**Finding a crystal with a given density of states near the Fermi level among films with (111) faces that contain iridium**

The aim is to find, among 11 films with (111) faces that contain iridium, one with a density of states near the Fermi level of 0.784 states/eV per atom, within a tolerance of 0.030 states/eV per atom. The calculations use PBEsol in VASP 6.6.1 and are done one candidate at a time. The mean nearest-neighbour distance of each candidate is known from earlier calculations and is listed below.

```
candidate       crystal structure                     film  mean nearest-neighbour distance (Å)
Rh3Ir2(111)                     –  11 Å, Ir at the surface                                2.656
Rh2Ir3(111)                     –  11 Å, Rh at the surface                                2.668
Ir3Si4Ge2(111)                  –  10 Å, Ge at the surface                                2.438
Ti2Al3Ir3(111)                  –   9 Å, Ir at the surface                                2.571
Ir(111)                         –  11 Å, Ir at the surface                                2.680
Cs2IrCl6(111)               Fm-3m                    5.8 Å                                2.586
IrSi2(111)                      –  10 Å, Si at the surface                                2.430
HfTaIr6(111)                    –   9 Å, Ta at the surface                                2.663
Pd2Ir3(111)                     –  11 Å, Pd at the surface                                2.685
HfIr3(111)             Cu3Au type                    4.5 Å                                2.659
Ir3Ru2(111)                     –  11 Å, Ru at the surface                                2.636
```

In earlier results for films with (111) faces that contain iridium, the density of states near the Fermi level was mostly higher when the mean nearest-neighbour distance was larger. The next candidate is chosen with this in mind.

We start with Rh3Ir2(111). Its density of states near the Fermi level is 1.315 states/eV per atom.

The value is too high, which points to a smaller mean nearest-neighbour distance. The next choice, IrSi2(111) at 2.430 Å, yields 0.598 states/eV per atom.

Too low. Moving to a larger mean nearest-neighbour distance, the search takes Ti2Al3Ir3(111), at 2.571 Å, which returns 0.744 states/eV per atom.

Drawing a straight line through the last two results, we expect the target near a mean nearest-neighbour distance of 2.610 Å. Cs2IrCl6(111), with 2.586 Å, is the nearest remaining candidate and gives 0.790 states/eV per atom.

This is the crystal we were looking for, and the search ends here.